Screening crystals of three elements for a target effective electron mass

Goal: find one of 10 crystals of three elements with an effective electron mass of 0.489 mₑ, within 0.010 mₑ. Candidates are calculated one by one with optB86b-vdW in VASP. The structures used here come from an earlier relaxation with rev-vdW-DF2.

The table lists the band gap of each candidate from earlier calculations.

\begin{tabular}{lr}
\hline
candidate & band gap (eV) \\
\hline
WMoTe4 (P-6m2) & 0.750 \\
AlBP2 (Pmm2) & 0.512 \\
B6AsN5 (R32) & 1.653 \\
B6PN5 (R32) & 1.918 \\
AlBN2 (Pmm2) & 2.675 \\
MoTeSe (C2/m) & 0.705 \\
AlBAs2 (Pmm2) & 0.387 \\
MgSnS2 (P4mm) & 0.691 \\
InB7N8 (Cmm2) & 2.452 \\
AlB2N3 (Cm) & 2.115 \\
\hline
\end{tabular}

Among crystals of three elements, a larger band gap mostly goes with a larger effective electron mass. Earlier results show this, and the search uses it.

First we calculate AlB2N3. The effective electron mass is 0.962 mₑ.

This is too high. So a crystal with a smaller band gap is next: AlBAs2, with 0.387 eV. It gives 0.409 mₑ.

A linear estimate from the last two results gives a band gap of about 0.637 eV. The closest remaining candidate is MgSnS2, at 0.691 eV. The result is 0.366 mₑ.

Against the rule of thumb, MgSnS2 moved away from the target. Other factors than band gap matter too. We go on. Since the value falls short of the target, we choose a larger band gap: B6AsN5 (1.653 eV), which gives 0.754 mₑ.

Linear estimate: a band gap of about 0.996 eV. Nearest remaining candidate: WMoTe4 (0.750 eV). Result: 0.484 mₑ.

This is the crystal the search looked for.